Calculations with PET-MAD-S 1.6 in UPET are used to find which of 13 crystals of four elements reaches a bulk modulus of 174.5 GPa, within 7.0 GPa. We go through the candidates one by one.

Earlier calculations give the mean nearest-neighbour distance of each candidate. The table below lists these values.

| candidate | structure | mean nearest-neighbour distance (Å) |
|---|---|---|
| ZrTa3Nb2Sn2 | Pmm2 | 2.734 |
| CuAgRhIr | P3m1 | 2.655 |
| HfTaAlC | P-3m1 | 2.372 |
| CsYCdN2 | P-4m2 | 2.514 |
| Si2Ge3SnN8 | C2 | 1.777 |
| Y2Sc2InN5 | Immm | 2.304 |
| InCuAg2Au | R3m | 2.778 |
| Zn8Te3Se2S3 | Pm | 2.433 |
| GaCuTeS | Aem2 | 2.391 |
| Ba2Ag2BiAs | P-3m1 | 3.035 |
| TiVWN3 | Amm2 | 2.114 |
| ZrHfTiN3 | P3m1 | 2.205 |
| AlIn4Sb3N2 | R3m | 2.388 |

Earlier results for crystals of four elements show that those with a larger mean nearest-neighbour distance mostly have a lower bulk modulus. We use this to guide the choice. Our first calculation is for ZrHfTiN3. The bulk modulus is 222.1 GPa. We are above the target, so the next crystal should have a larger mean nearest-neighbour distance. AlIn4Sb3N2 fits, with 2.388 Å, and gives 59.1 GPa. From the last two points, a straight line gives a mean nearest-neighbour distance of about 2.258 Å for the target. We pick Y2Sc2InN5, whose mean nearest-neighbour distance of 2.304 Å is nearest, and obtain 170.4 GPa. This crystal meets the target of 174.5 GPa. The search took three runs.